PBE calculations in SIESTA locate the pressure that gives NiAgAsBr (R3m) a density of 6.65 g/cm³, within 0.03 g/cm³. The setup permits calculations at 0, 1.5, 3, 4.5 and 6 GPa and at no other settings.

At 6 GPa, the first run yields 7.11 g/cm³. The current result is too high, and pressure raises the density. The search therefore tries 4.5 GPa next and obtains 6.97 g/cm³. A straight line through the last two runs reaches the target at about 1.1 GPa. The nearest available setting is 1.5 GPa, which gives 6.66 g/cm³. The result lies within the tolerance, which ends the search after three runs.